At which share of N replaced by As does BN (zinc blende) have a longitudinal speed of sound of 14.1 km/s, to within 0.9 km/s? We address this with LDA calculations in VASP. Calculations could be carried out at 0, 25, 50, 75 and 100 % and at no other settings.

The starting point is 100 %. It gives 7.8 km/s.

Since the first setting lies at one end of the range, a result that is too low leaves only one side open. The search moves to 75 %. This run gives 8.6 km/s.

The result moved toward the target but fell short. We continue to 25 %. This gives 11.8 km/s.

The direction was right, but the step was too small. A run at 0 % goes further and yields 16.2 km/s.

The search ends without a match. The target of 14.1 km/s lies between the results for 0 % and 25 %. Neither result is within the tolerance. The best available setting is 0 %, which gives 16.2 km/s. Linear interpolation places the target near 12 %.